# Band gap across crystals of space group P2_1: progress toward a match

Which of 15 crystals of space group P2_1 has a band gap of 4.226 eV, within 0.200 eV? To answer this, we calculated the band gap of the candidates one at a time, with PBE in SIESTA 5.4.2.

The table below gives the mean atomic mass of each candidate, which was known before the search began.

```
candidate  mean atomic mass (u)
Hf2S3O                     78.2
HfWO4                      71.1
Pd2TeSe3                   96.2
HfSi2SnO8                  40.1
AlCo2Bi                    88.5
InCo2Sb                    88.6
ZrTiO4                     33.8
AlPO4                      20.3
ZnCd3Se4                   89.8
Fe2SiGe                    53.1
CoNiSiGe                   54.6
ZrHfO4                     55.6
CoPtSi2                    77.5
ZrSiO4                     30.6
NiRuGe2                    76.3
```

For crystals of space group P2_1, previous results indicate that the band gap tends to be smaller where the mean atomic mass is higher, and the choice of the next candidate followed this trend.

A first calculation, for Hf2S3O, yielded a band gap of 1.255 eV. This is too low, so we turned next to a crystal with a lower mean atomic mass, namely HfSi2SnO8, whose mean atomic mass is 40.1 u. It gave 3.341 eV. A linear estimate from the latest two points places the target at a mean atomic mass of about 23.9 u, and AlPO4, whose mean atomic mass of 20.3 u is closest among those left, gave 5.551 eV. Following a straight line through the previous two results, we looked for a mean atomic mass near 32.2 u. The best match left was ZrTiO4, with 33.8 u, and it gave 2.596 eV. A straight line through the last two results puts the target at a mean atomic mass of about 26.4 u. Of the remaining candidates, ZrSiO4 comes nearest with 30.6 u, and it gave 4.319 eV. This is the crystal that was sought, so the search ended here after five runs.